Which pressure gives SrSe (rock salt) a Debye temperature of 284.97 K, within 1.00 K? Each run is a PBEsol calculation in Quantum ESPRESSO. Only the settings 0, 2, 4 and 8 GPa are open for runs.

Initial setting 0 GPa gives 267.96 K. First run at an extreme setting: the value is too low. All remaining settings lie on one side of it. Next is 2 GPa, with a result of 277.35 K.

Drawing a straight line through the last two results gives about 3.6 GPa. 4 GPa is the nearest setting and yields 284.87 K. This meets the target within the tolerance, and no further runs are needed.